The aim was to find, among 11 crystals that contain gallium, a crystal with a minimum direct gap of 2.27 eV within 0.06 eV. Calculations used HSE06 in VASP, one candidate after another. Structural relaxation had been done with PBE+D3(BJ) before these calculations. Below, the candidates are listed with their known mean atomic mass.

<table>
<tr><th>candidate</th><th>mean atomic mass (u)</th></tr>
<tr><td>GaInS2 (P-3m1)</td><td>62</td></tr>
<tr><td>GaCuBr4 (C2/m)</td><td>75</td></tr>
<tr><td>GaInS2 (P3m1)</td><td>62</td></tr>
<tr><td>Ga3P3H2 (R3m)</td><td>38</td></tr>
<tr><td>AlGa3B2N6 (P-6m2)</td><td>28</td></tr>
<tr><td>GaInTeSe (P-6m2)</td><td>98</td></tr>
<tr><td>AlGaIn4Se3S3 (Cm)</td><td>74</td></tr>
<tr><td>Ga2SiTe (P3m1)</td><td>74</td></tr>
<tr><td>TaGaAs2Br2 (Pm)</td><td>93</td></tr>
<tr><td>Ga4Te2SeS (P3m1)</td><td>81</td></tr>
<tr><td>Ga2TeS (P-6m2)</td><td>75</td></tr>
</table>

Earlier results for crystals that contain gallium show that those with a higher mean atomic mass mostly have a smaller minimum direct gap. We used this to guide the choice.

The first candidate is GaInS2 (P3m1). Its minimum direct gap is 1.87 eV. The result falls short of the target. Ga3P3H2, with its lower mean atomic mass of 38 u, gives 2.29 eV. The result lies within the tolerance. This crystal is the one sought for a target of 2.27 eV, found after two runs.